## Search over the biaxial strain in the (001) plane for a target in-plane stress in SiGe4Sn3 (Cm)

For SiGe4Sn3 (Cm), the biaxial strain in the (001) plane required for an in-plane stress of -0.82 GPa within 0.08 GPa is located by successive MACE-MPA-0 runs in MACE. Calculations are available only at the following settings: -1, -0.5, +0.5 and +1 %.

The first setting, -0.5 %, yields -0.41 GPa. It is known that more stretching needs more tensile stress. As the value so far is too high, the search moves to -1 %, which gives -0.84 GPa. As this is within tolerance of the target value, no further runs are needed. The interpolated setting for exactly -0.82 GPa is about -0.977 %.